The question was at which biaxial strain in the (001) plane Ti2Al2RhRu3 (P4/mmm) would have a density of 8.483 g/cm³, to within 0.020 g/cm³. Calculations with PBEsol in GPAW were used to answer it. For this question, the available settings were -2, -1, 0, +1 and +2 %, and each run used one of these values.

The search began at 0 %, with a result of 8.362 g/cm³. At this point the value was too low. From physics, stretching a crystal usually lowers its density. Following this, -2 % was run next and gave 8.577 g/cm³. A linear estimate based on the last two runs gave about -1.1 %. The run at the nearest available setting, -1 %, gave 8.471 g/cm³. This was within the tolerance of the target, so the search ended.